Our candidates are 13 crystals that contain silicon. The goal is a band gap of 5.968 eV, within 0.200 eV. Each calculation uses revTPSS in VASP and covers one crystal. Before these calculations, the structures had been relaxed with PBEsol. The mean atomic mass is already known for every candidate. Here it is:

| candidate | structure | mean atomic mass (u) |
|---|---|---|
| Fe2Si | P6_3/mmc | 46.6 |
| HfSiO4 | P2 | 45.1 |
| HfSi2SnO8 | Pmmm | 40.1 |
| LaRu3Si2 | P6/mmm | 83.0 |
| Pd6Si2Ge | P3 | 85.3 |
| ZrSi4C5 | P3m1 | 26.4 |
| TaNbSi2C4 | P3m1 | 47.3 |
| TiTaSiGe | Pmmm | 82.4 |
| HfSi4C5 | P3m1 | 35.1 |
| Pt2SiGe | Pmn2_1 | 122.7 |
| Si3SnO8 | P3m1 | 27.6 |
| SiO2 | P3_121 | 20.0 |
| Si3GeO8 | P3 | 23.7 |

We can lean on earlier results for crystals that contain silicon. In those, crystals with a higher mean atomic mass mostly had a smaller band gap. The choice follows this trend. We start with Si3SnO8. The result is 3.472 eV. The result is too low. We move to a lower mean atomic mass and take Si3GeO8 (23.7 u). It gives 4.982 eV. That is too low. So next we pick a crystal with a lower mean atomic mass: SiO2, at 20.0 u. It gives 6.038 eV. This is the crystal we were looking for.